**Searching crystals of three elements for a target minimum direct gap**

There are 13 crystals of three elements to choose from. We want one with a minimum direct gap of 1.501 eV, give or take 0.050 eV. We calculate one candidate at a time with r2SCAN+D3(BJ) in GPAW.

For each candidate, the volume per atom is already known from earlier calculations. The table shows these values.

```
candidate  structure  volume per atom (Å³)
In2AsP          P3m1                  26.6
AlBN2          P-4m2                   8.0
Ga2AsP           R3m                  21.4
Zr2TiSe6        C2/m                  24.2
Ga2AsP          P3m1                  21.4
NaBiS2          R-3m                  23.3
SnPBr           P3m1                  26.8
Ga4Te3Se          Pm                  28.9
Ga4AsP3        P-4m2                  20.8
Mo2SeS3           Pm                  18.4
Cd2TeSe          R3m                  31.3
MoSnS4         P-6m2                  20.0
ZrTiI8            C2                  39.3
```

For crystals of three elements, earlier results show that the volume per atom and the minimum direct gap mostly move in opposite ways. So a larger volume per atom points to a smaller minimum direct gap. I chose candidates with this in mind.

The first candidate is Ga4AsP3. Its minimum direct gap comes out as 1.842 eV. The value is too high, so the next crystal needs a larger volume per atom. We try Zr2TiSe6 (24.2 Å³) and get 0.425 eV. The result is below the target. The next candidate should have a smaller volume per atom. We choose Ga2AsP (R3m), at 21.4 Å³. It gives 1.534 eV. The value is close enough to 1.501 eV. This crystal is the answer.